### Searching single layers that contain sulfur for a chosen electron affinity

Task: among 15 single layers that contain sulfur, find one whose electron affinity is 4.752 eV, within 0.090 eV. The electron affinity comes from PBE calculations in Quantum ESPRESSO, done one at a time. The crystal structures were relaxed beforehand with PBEsol.

For each candidate, the band gap is already known from previous calculations. The table lists these values.

```
candidate  band gap (eV)
Hf3SeS5              1.1
GeSnS4               1.0
Sn3Se4S2             1.0
Ba3SO6               3.0
Sb2S3                1.4
Sn3S2O4              2.8
Zr2Se3S              0.4
HgPSe2S              1.5
PtSnS4               1.3
SnS                  1.4
PdPtSe2S2            1.3
Zr3SeS5              1.0
Bi4Te3S3             0.5
Sn2SeS               1.0
PtS2                 1.8
```

In single layers that contain sulfur, as earlier results show, the electron affinity mostly falls as the band gap rises: a larger band gap goes with a smaller electron affinity. This guides the search. For a start, Sn3Se4S2 is taken. Its electron affinity is 5.133 eV. Too high. The search moves to a larger band gap and takes PtSnS4 (1.3 eV). Its result is 4.811 eV. This crystal is the one that was looked for, and the search ends after two runs.